For TiSi2 (Cmcm), which pressure brings the density to 4.29 g/cm³? We accept a result within 0.05 g/cm³. Calculations are done with PBE, using the unnamed plane-wave code. Runs are possible only at -2, -1, 0, 1.8, 4.2, 9, 18, 45 and 60 GPa.

We start at 0 GPa. The result is 4.01 g/cm³. The value so far is too low. Since pressure raises the density, the next setting is 1.8 GPa. It gives 4.07 g/cm³. The last two runs define a straight line. It meets the target at roughly 8.4 GPa. At 9 GPa, the nearest setting, we get 4.27 g/cm³. That is close enough to 4.29 g/cm³. We stop here.